Matching a set density for CoPt2 (I4/mmm) by varying the biaxial strain in the (001) plane

To find the biaxial strain in the (001) plane giving CoPt2 (I4/mmm) a density of 17.9 g/cm³ (tolerance 0.1 g/cm³), a series of PBEsol calculations was carried out in VASP. The settings open to calculation are limited to -1, 0, +1 and +2 %.

Starting at 0 %, the result is 18.2 g/cm³. At this stage the result is too high. It is known that stretching a crystal usually lowers its density, so the search moved to +2 %, which gave 17.9 g/cm³. This meets the target within the tolerance, so the search is complete after two runs.